## Elastic constant C33 across crystals of three elements: locating a wanted value

Among 11 crystals of three elements, we want one with an elastic constant C33 of 493.2 GPa, give or take 10.0 GPa. The calculations use GFN1-xTB in tblite and treat one candidate per run. Earlier calculations have already provided the volume per atom of these candidates. They are listed here.

```
candidate	structure	volume per atom (Å³)
Si9SnC2	P3	18.201
Al8AsP7	R3	19.785
Al4Ga3As7	R3m	22.639
Si5SnN8	R-3m	9.275
In2AsP	I-42d	27.244
Cu5AuCl6	R3	21.876
In4SbP3	I-42m	28.133
Al6AsP5	P-4m2	21.469
Ti4VC5	R-3m	9.426
Al2GaAs3	I-4m2	22.437
Si4PbC5	I-4	12.148
```

Earlier results for crystals of three elements show that those with a larger volume per atom mostly have a lower elastic constant C33. This guides which candidate to try next.

The first candidate is Al4Ga3As7, and its elastic constant C33 comes out as 112.1 GPa. That is too low, so the next candidate has a smaller volume per atom: Si5SnN8, with 9.275 Å³. It gives 499.2 GPa. This is the crystal the search was looking for.